Finding the share of Se replaced by S at which Ga4Te3Se (P3m1) reaches a set density

Aim of these runs: find the share of Se replaced by S at which the density of Ga4Te3Se (P3m1) comes to 5.28 g/cm³ within 0.01 g/cm³. Method: PET-MAD-S 1.6+D3(BJ), program: UPET. My calculations are restricted to 0, 33.3, 66.7 and 100 %, so the answer has to come from those runs.

Starting point: 0 %, giving 5.35 g/cm³. My first run was at one end of the range of settings, and its value came out too high. That leaves only settings on one side, so I ran 33.3 % next. It gives 5.28 g/cm³. This is close enough to 5.28 g/cm³, and the search ends.